Which pressure gives CsCl (CsCl type) a Grüneisen parameter of 1.766, within 0.010? Calculations with PET-OMAD-S, carried out in UPET, settle this. No settings other than 1.5, 3, 4.5 and 6 GPa can be run.

A first run at 1.5 GPa gives 2.043. The first run used an extreme setting, and its value was too high. Only settings on one side therefore remain. The next run uses 3 GPa. It gives 1.914. A linear estimate based on the two most recent runs gives about 4.7 GPa. The nearest setting available is 4.5 GPa, and the result there is 1.834. Fitting a straight line through the last two runs suggests about 5.8 GPa. At 6 GPa, the nearest available setting, the value is 1.768. This meets the target of 1.766 within the tolerance. Four runs were needed in total.